The question here is which of 11 crystals of space group R3m reaches a minimum optical phonon frequency of 118.9 cm⁻¹, within 4.0 cm⁻¹. Candidates are calculated one after the other with PET-MAD-S 1.6+D3(BJ), using UPET.

The following table collects the volume per atom of the candidates, as found in earlier calculations.

| candidate | volume per atom (Å³) |
|---|---|
| Ga3In2As4P | 24.152 |
| CdHgTeSe | 31.687 |
| YSc2Al2N5 | 10.567 |
| GaIn4N5 | 14.610 |
| AlIn6As7 | 27.166 |
| In2TeSe | 32.204 |
| Al4SbAs3 | 24.116 |
| TiSi4C5 | 10.760 |
| SiPbP2 | 26.564 |
| MgHgTeSe | 30.545 |
| ZnHgSeS | 23.876 |

Among crystals of space group R3m, earlier results suggest that the minimum optical phonon frequency mostly falls as the volume per atom rises. The search uses this to choose the next candidate.

The search starts with Al4SbAs3, whose minimum optical phonon frequency turns out to be 49.1 cm⁻¹. The last result is too low, so a crystal with a smaller volume per atom is next: YSc2Al2N5, whose volume per atom is 10.567 Å³. It gives 122.1 cm⁻¹. This crystal fits the search, and no further candidates are needed.